Here we search 16 crystals of space group R3m for a shear modulus of 15.85 GPa, to within 0.90 GPa. Each candidate is calculated in turn with Stillinger-Weber, using LAMMPS. Earlier calculations already give the volume per atom of each candidate:

\begin{tabular}{lr}
\hline
candidate & volume per atom (Å³) \\
\hline
CdHg4Te5 & 33.75 \\
Zn2Hg3Se2S3 & 24.23 \\
Zn4TeSe3 & 24.30 \\
Cd4HgSe5 & 27.78 \\
Hg2TeSe & 30.84 \\
ZnCdSeS & 23.82 \\
Zn2Cd3SeS4 & 23.22 \\
Zn5Te4Se & 27.19 \\
Zn4HgTe5 & 29.38 \\
ZnCd4Te5 & 32.73 \\
Zn3Cd2Te5 & 30.48 \\
Zn3Cd2Se4S & 24.11 \\
Hg7Se2S5 & 25.94 \\
Zn3Cd5Se7S & 25.35 \\
Hg5SeS4 & 25.69 \\
Cd2Hg5S7 & 25.05 \\
\hline
\end{tabular}

Earlier results for crystals of space group R3m show that those with a larger volume per atom mostly have a lower shear modulus, which helps guide the choice.

1. First up is Zn3Cd5Se7S, which gives 31.16 GPa.
2. That is too high, so a crystal with a larger volume per atom is next: ZnCd4Te5, whose volume per atom is 32.73 Å³. It gives 19.96 GPa.
3. Too high, so the next pick has a larger volume per atom. That is CdHg4Te5, at 33.75 Å³, and it comes out at 15.44 GPa.

That is a match, which ends the search after three runs.